Among 13 films that contain nitrogen, one with an ionisation energy of 5.62 eV, within 0.09 eV, is sought. Candidates are calculated one at a time with LDA in SIESTA. The crystal structures had been relaxed beforehand with PBEsol. For each candidate the band gap is known from earlier calculations and appears in the following table.

| candidate | crystal structure | film | band gap (eV) |
|---|---|---|---|
| ZnGeN2(100) | Pna2_1 | 8.2 Å | 1.177 |
| AlBPN(010) | Cm | 6.1 Å | 1.208 |
| ScGa2InN4(11-20) | P3m1 | 6.7 Å | 1.565 |
| Ge15Sb2N18(0001) | – | 8 Å, Sb at the surface | 0.711 |
| Sc2AlInN4(11-20) | R-3m | 6.3 Å | 0.696 |
| YSc2InN4(100) | I-4m2 | 4.6 Å | 1.031 |
| AlGaPN(11-20) | R3m | 6.9 Å | 0.628 |
| SiGeN2O(010) | Cc | 5.6 Å | 2.062 |
| Mg2BeSi3N6(110) | – | 10 Å, Be at the surface | 2.648 |
| Ta3N5(001) | Cmcm | 5.1 Å | 0.642 |
| Al2InAsN2(11-20) | P3m1 | 3.5 Å | 1.826 |
| NaPN2(110) | I-42d | 10.5 Å | 2.858 |
| GaN(10-10) | wurtzite | 5.5 Å | 2.026 |

Since earlier results for films that contain nitrogen mostly pair a larger band gap with a higher ionisation energy, the search is steered accordingly. The first candidate is ScGa2InN4(11-20), with an ionisation energy of 5.23 eV. This result is too low, so a crystal with a larger band gap is taken next: Al2InAsN2(11-20), with a band gap of 1.826 eV. It gives 5.71 eV. The result meets the target of 5.62 eV within the tolerance, so this is the crystal sought.